# Setting the in-plane stress of KNbO3 (R3m) by adjusting the biaxial strain in the (0001) plane

At what biaxial strain in the (0001) plane does KNbO3 (R3m) reach an in-plane stress of 2.75 GPa, to within 0.60 GPa? Calculations with PBEsol in CP2K answer this. The runs are restricted to -2, -1, +1 and +2 %. No other settings can be used.

At +2 %, the first value obtained is 5.01 GPa. So far the result is too high, and we know that more stretching needs more tensile stress. That points to -1 % as the next setting. It gives -2.95 GPa.

A straight line through the last two runs reaches the target at about +1.1 %. The nearest available setting is +1 %, which gives 2.68 GPa. The result lies within the tolerance, which ends the search after three runs.